## A survey of crystals of space group Immm for a target heat capacity at 300 K

The question is which of 8 crystals of space group Immm has a heat capacity at 300 K of 18.60 J/(K·mol of atoms), to within 0.20 J/(K·mol of atoms). The heat capacity at 300 K is calculated for one candidate at a time with UPET 0.3.1 at the PET-OMAD-S level. The following table lists the known mean atomic mass of all candidates.

```
candidate  mean atomic mass (u)
Rb6Te2Se                   94.1
VPt2                      147.0
Ca5Se4S                    54.8
SiSn3O8                    42.7
ZrHf2C3                    80.7
CoW2B2                     89.6
Si3GeO8                    23.7
NiCu2                      61.9
```

Earlier results for crystals of space group Immm show that those with a higher mean atomic mass mostly have a higher heat capacity at 300 K, and this guides the choice of candidate.

We begin with Ca5Se4S, which gives 24.18 J/(K·mol of atoms). The value lies above the target, and Si3GeO8, whose mean atomic mass of 23.7 u is lower, is tried next. The result is 15.13 J/(K·mol of atoms). A straight line through the last two results puts the target at a mean atomic mass of about 35.6 u. Of the remaining candidates, SiSn3O8 comes nearest (42.7 u), and it gives 18.09 J/(K·mol of atoms). No crystal meeting the target of 18.60 J/(K·mol of atoms) was found. On the basis of the results and of the rule by which candidates were chosen, its mean atomic mass ought to lie between 42.7 u and 54.8 u. None of the untried candidates falls there, and the closest result, that of SiSn3O8, was 18.09 J/(K·mol of atoms).